Which of these 15 crystals that contain indium has a mean nearest-neighbour distance of 2.17 Å, within 0.02 Å? I calculate the mean nearest-neighbour distance one candidate at a time, with MACE-MPA-0+D3(BJ) in MACE.

The table gives the known mean atomic mass of every candidate.

| candidate | structure | mean atomic mass (u) |
|---|---|---|
| CuInS2 | R-3m | 60.62 |
| Ga2InBiO6 | R3 | 55.92 |
| Ga5InN6 | R3 | 45.62 |
| GaIn3AsP3 | R3m | 72.75 |
| AlGaInP3 | C222_1 | 50.74 |
| Ga5InAs5P | Cm | 72.42 |
| AlIn7Te2Se3S3 | P3m1 | 88.69 |
| Sc2AlIn2N5 | C2/m | 41.66 |
| ScIn3Cu4O8 | C2/m | 48.22 |
| Al2GaIn2P5 | Pm | 50.82 |
| Al3InO6 | R-3 | 29.18 |
| AlIn2Se3 | P1 | 82.26 |
| Al3GaIn4Se4S4 | Pm | 65.88 |
| Y2GaInO6 | R3 | 45.83 |
| In2O3 | R-3c | 55.53 |

Among crystals that contain indium, a higher mean atomic mass has mostly gone with a larger mean nearest-neighbour distance in earlier results. This guides my choice.

AlGaInP3 comes first. It gives 2.40 Å.

The result is above the target, so the next pick has a lower mean atomic mass. That is Sc2AlIn2N5, with 41.66 u, and it gives 2.17 Å.

This is the crystal I was looking for.